# Setting the thickness of a film with (100) faces to get the target mean nearest-neighbour distance for NiPt (C2/m)

To see where the mean nearest-neighbour distance of NiPt (C2/m) comes to 2.5757 Å within 0.0010 Å, I varied the thickness of a film with (100) faces and calculated each case with MEAM in LAMMPS. The settings available to me are 4.4, 8.7, 13.1 and 17.4 Å, and nothing in between.

My first run, at 17.4 Å, gave 2.5803 Å. The value from my first run was too high, and that run had used the last setting available in that direction. That left one side only, so I tried 8.7 Å and got 2.5758 Å. That falls within the tolerance, so I did not need further runs. It took two runs in all.